# Setting the pressure to hit a target band gap for HgI (I4/mmm)

To find the pressure that gives HgI (I4/mmm) a band gap of 2.5 eV (within 0.1 eV), I ran VASP 6.6.1 with G0W0@r2SCAN at several settings. All crystal structures come from an earlier relaxation with HSE06+D3. The calculations can only be done at 0, 0.5, 1 and 2 GPa, so those are the values to pick from.

First I tried 0 GPa. The result was 3.0 eV.

My first run was at an end of the range. The value came out too high. That leaves settings on one side only, so I moved to 1 GPa. It gives 2.5 eV.

This lies within the tolerance of the target. The search took two runs.